# Tuning the minimum direct gap of Na2S (antifluorite) through the biaxial strain in the (001) plane

The minimum direct gap of Na2S (antifluorite) depends on the biaxial strain in the (001) plane. We look for the biaxial strain in the (001) plane that gives 2.624 eV, within 0.010 eV. For this we run AM05 calculations in ABINIT. The atomic positions and cells had already been relaxed with PBEsol. Settings in between cannot be run. The allowed settings are -2, -1, 0, +1 and +2 %.

The first run is at 0 %. It gives 2.584 eV.

We are below the target. With one run, the trend is unknown. The next run is at +1 % and gives 2.520 eV.

The last two runs give a linear estimate of about -0.6 %. The nearest available setting is -1 %. There we get 2.618 eV.

This value is close enough to the target. No further runs are needed.